Setting strain along [1-100] under uniaxial stress so that Al4Ga2As3N3 (P3m1) has the wanted uniaxial stress

We look for the strain along [1-100] under uniaxial stress that brings the uniaxial stress of Al4Ga2As3N3 (P3m1) to -0.645 GPa, within 0.100 GPa, calculating each setting with PET-OMAD-S in UPET 0.3.1. Only the settings -1.6, -0.8, +0.8 and +1.6 % are available, so the search is limited to these values.

At -1.6 %, the first result is -1.214 GPa. The value so far is too low. Since more stretching needs more tensile stress, we move to +0.8 %, which gives 0.608 GPa. A linear estimate based on the last two runs gives -0.85 %. Next is -0.8 %, the closest available setting, with a result of -0.581 GPa. That is within the tolerance, and the search ends after three runs.